Which of the crystals with the zinc-blende structure has the wanted bulk modulus

We look for a crystal among 12 crystals with the zinc-blende structure with a bulk modulus of 66.8 GPa, to within 6.0 GPa. Each candidate is calculated separately, using PW91 in VASP.

The table below lists the volume per atom of every candidate, as known from earlier calculations.

| candidate | volume per atom (Å³) |
|---|---|
| CdS | 26.060 |
| BAs | 13.988 |
| CuCl | 19.904 |
| AlN | 10.645 |
| AlAs | 23.521 |
| GaAs | 23.730 |
| GeSn | 30.152 |
| SiGe | 22.120 |
| SiC | 10.506 |
| HgS | 27.070 |
| InAs | 29.594 |
| CuI | 28.059 |

For crystals with the zinc-blende structure, earlier results suggest that the bulk modulus is mostly lower when the volume per atom is larger. The choice of candidates follows this trend.

1. The first candidate is CuI, and its bulk modulus comes out as 39.6 GPa.
2. The result is below the target. We move to a crystal with a smaller volume per atom, GaAs at 23.730 Å³, and obtain 61.3 GPa.

This is the crystal the search was looking for.